Which of 12 crystals of four elements has an effective electron mass of 0.219 mₑ, within 0.020 mₑ? The effective electron mass is calculated with LDA in Quantum ESPRESSO, one candidate at a time. The minimum direct gap of every candidate is known from previous calculations. Here they are.

| candidate | structure | minimum direct gap (eV) |
|---|---|---|
| LaYSc2O6 | Cm | 3.4 |
| YScGaN3 | P3m1 | 1.7 |
| MgZn4SeS4 | R3m | 1.6 |
| Ca2ZrHfO6 | P4/mmm | 3.7 |
| BaSrZr2O6 | Fm-3m | 3.2 |
| Ba3NaBiO6 | R-3c | 2.2 |
| Zn2Al3GaO8 | Cm | 2.5 |
| GaIn2AsP2 | Imm2 | 0.5 |
| AlInAsP | P3m1 | 0.8 |
| KLaHf2O6 | P4/mmm | 3.6 |
| Cu2HgSiS4 | I-42m | 0.5 |
| BeGaAgS3 | P-1 | 1.9 |

Among crystals of four elements, a larger minimum direct gap usually goes with a larger effective electron mass. The search uses this as a guide.

The first calculation is for KLaHf2O6. It yields 0.545 mₑ. This is above the target. A candidate with a smaller minimum direct gap should help, and Zn2Al3GaO8 has one, at 2.5 eV. Its result is 0.322 mₑ. Drawing a straight line through the last two results suggests a minimum direct gap of about 2.0 eV. Next is BeGaAgS3, which comes nearest with 1.9 eV. It returns 0.220 mₑ. That makes this crystal the answer. It took three runs to find it.